## Setting the density of FeCo (CsCl type) by adjustment of pressure

For FeCo (CsCl type), the pressure is varied until the calculated density equals 8.86 g/cm³ within 0.04 g/cm³. All runs use PBEsol in the unnamed code. Only the following settings can be evaluated: -2, -1, 0, 0.9, 2.1, 4.5, 9, 15, 22.5 and 30 GPa.

A first calculation at 0 GPa yields 8.68 g/cm³. The value so far is too low. Since pressure raises the density, the next run uses 15 GPa, which gives 9.22 g/cm³. A linear estimate from the last two runs places the target near 5.00 GPa. The run is therefore made at 4.5 GPa, the closest available setting, and gives 8.85 g/cm³. This meets the tolerance, and the search is complete after three runs.

The following table records all runs described above, in chronological order.

```
pressure (GPa)  density (g/cm³)
0                          8.68
15                         9.22
4.5                        8.85
```